**Tuning the density of WMoSe4 (P-6m2) by biaxial strain in the (0001) plane**

At which biaxial strain in the (0001) plane does WMoSe4 (P-6m2) reach a density of 8.809 g/cm³, within 0.020 g/cm³? We answer this with LDA calculations in Quantum ESPRESSO 7.5. Runs can only be done at -3.6, -2.4, -1.2 and 0 %.

At 0 %, the first result is 8.497 g/cm³. The value so far is too low. Since stretching a crystal usually lowers its density, the next run uses -1.2 %, which gives 8.654 g/cm³.

Next, a linear estimate: about -2.4 %. The nearest available setting is -2.4 %, and it gives 8.812 g/cm³. Since this falls within the tolerance, no further run is needed.

The runs described above are listed below in the order they were made.

<table>
<tr><th>strain (%)</th><th>density (g/cm³)</th></tr>
<tr><td>0</td><td>8.497</td></tr>
<tr><td>-1.2</td><td>8.654</td></tr>
<tr><td>-2.4</td><td>8.812</td></tr>
</table>